Problem: at which strain along [001] under uniaxial stress does the band gap of Si (I-43m) reach 2.043 eV, within 0.020 eV? Calculations with GLLB-SC in GPAW answer this. Before these calculations, the structures were relaxed with PBE. Admissible settings: 0, +1.2, +2.4 and +3.6 %. No intermediate values can be computed.

The first run, at 0 %, gives 2.270 eV.

The first run used a setting at one end of the range, and its value was too high. Only settings on one side remain, so the next run uses +2.4 %. It gives 2.057 eV.

This meets the target: at +2.4 %, the value is 2.057 eV. The search took two runs.